Matching a set transverse speed of sound within a group of crystals of four elements

Which of 9 crystals of four elements has a transverse speed of sound of 2.493 km/s, within 0.070 km/s? The transverse speed of sound is calculated for one candidate at a time, with PET-MAD-S 1.6 in UPET 0.3.1.

Earlier calculations provide the mean nearest-neighbour distance of all candidates. They are collected in the table below.

```
candidate    structure  mean nearest-neighbour distance (Å)
Al2InB3N6           Cm                                 1.66
Y4P2SeS2         P-42m                                 2.70
RbKCd2F6         Fm-3m                                 2.38
GaIn3SbP3          R3m                                 2.50
In2Ag7Au2Sn       Amm2                                 2.91
Mg2SnPb2S5         R3m                                 2.77
AlGa2As2P         P3m1                                 2.41
Ta2NbWC4           R3m                                 2.21
KSr2AsCl2        P-6m2                                 3.13
```

Earlier results for crystals of four elements show that those with a larger mean nearest-neighbour distance mostly have a lower transverse speed of sound. This trend guided the choice of candidates. The first calculation, for KSr2AsCl2, gives 1.961 km/s. The value is too low. The search moves to a smaller mean nearest-neighbour distance. In2Ag7Au2Sn, with 2.91 Å, gives 1.247 km/s. For In2Ag7Au2Sn, the value went the wrong way. So the mean nearest-neighbour distance alone does not decide the result. The search goes on. Since the value is too low, AlGa2As2P follows, its mean nearest-neighbour distance being smaller at 2.41 Å. It yields 3.118 km/s. The last two results define a straight line. It reaches the target near a mean nearest-neighbour distance of 2.58 Å. GaIn3SbP3, with 2.50 Å, is closest. It yields 2.482 km/s. This crystal is therefore the one sought.